Which crystal has a mean nearest-neighbour distance of 1.662 Å, within 0.008 Å? There are 11 crystals that contain silicon to choose from. We calculate the mean nearest-neighbour distance for one at a time, with PBE+U in SIESTA 5.4.2. The mean atomic mass of each candidate is already known. It is listed below.

```
candidate           mean atomic mass (u)
Hf2SiSnO8 (I-4m2)                     53
TiSi2SnO8 (P3m1)                      29
Si2GeO6 (C2)                          25
TiSiSn2O8 (P3m1)                      37
SiGeO4 (Cmmm)                         27
ZrSiO4 (Cmmm)                         31
TiSi3O8 (P3m1)                        22
TiSi2O6 (C222)                        22
CaZnSi2O6 (C2/c)                      26
Ca2ZnCoSi4O12 (C2)                    25
TiSiO4 (C2)                           23
```

To choose, we look at earlier results for crystals that contain silicon. There, a larger mean nearest-neighbour distance mostly goes with a higher mean atomic mass.

For TiSiSn2O8, the first candidate, we get 1.767 Å. This is too high. So we pick a crystal with a lower mean atomic mass: Si2GeO6, with 25 u. It gives 1.661 Å. This crystal is the one we were looking for.